Searching crystals that contain oxygen for a wanted band gap

The question was which of these 11 crystals that contain oxygen has a band gap of 1.971 eV, give or take 0.200 eV. I ran the candidates one by one with LDA in SIESTA. Below is what earlier calculations give for the formation energy of each candidate.

```
candidate  structure  formation energy (eV/atom)
TiO2            C2/m                      −3.532
AgBiO2          R-3m                      −0.884
SnSiO4          P321                      −2.206
ZrHfPb2O6     P4/mmm                      −2.962
Pd2PbO3         Cmmm                      −0.711
Ca3P2O8         R-3m                      −3.302
Sr2ZrSnO6       C2/m                      −3.241
CsTiSeO         Pmm2                      −1.771
VAu4O4         I-42m                      −0.875
MgZnSi2O6         R3                      −2.988
SrHf2PbO6     P4/nbm                      −3.440
```

Earlier results help here. For crystals that contain oxygen, those with a higher formation energy mostly show a smaller band gap. So the formation energy guides the search.

The first candidate was MgZnSi2O6. Its band gap came out at 4.964 eV.

That is too high, so I picked a crystal with a higher formation energy: AgBiO2, at −0.884 eV/atom. It gave 0.736 eV.

A straight line through the two latest results hits the target at a formation energy of about −1.499 eV/atom. The best match left is CsTiSeO, at −1.771 eV/atom, and it gave 0.000 eV.

That didn't follow the rule. The result for CsTiSeO moved away from the target, so more than formation energy matters here. I kept going. Since the value is too low, ZrHfPb2O6 follows, with its lower formation energy of −2.962 eV/atom. The result is 2.377 eV.

The result was above the target. So I went to a higher formation energy and chose SnSiO4 (−2.206 eV/atom). That gave 2.054 eV.

SnSiO4 hits the target at 2.054 eV, after five runs.